The target is an electronic permittivity of 5.011 ± 0.040 for Si5SnN8 (Pm). The required share of Si replaced by Ge is found from r2SCAN runs in the unnamed plane-wave code. Calculations are available only at 0, 40, 60, 80 and 100 %.

The run at 60 % returns 4.668.

The result lies below the target. To find the direction, we calculate at 80 % and obtain 4.876.

The last two results, joined by a straight line, meet the target near 93 %. At 100 %, the closest available setting, the value is 5.001.

This meets the target of 5.011 within tolerance, ending the search after three runs.

Below, each run is listed in the order in which it was made.

```
share replaced (%)  electronic relative permittivity
60                                             4.668
80                                             4.876
100                                            5.001
```